To find the thickness of a film with (110) faces that brings the maximum atomic spin moment of MnCo (CsCl type) to 3.054 μB (within 0.002 μB), I ran a series of PBEsol calculations with Quantum ESPRESSO. The choice is limited to 4, 6, 7.9 and 9.9 Å, so any answer has to be one of those.

At 9.9 Å the result is 3.060 μB.

Too high on the first try, and that try was already at one end of the range. So the remaining candidates all lie on one side, and the next run uses 6 Å, giving 3.037 μB.

Between 6 Å and 9.9 Å the value crosses the target, so 7.9 Å is next. It comes out at 3.055 μB.

That is within the tolerance, so the search stops here.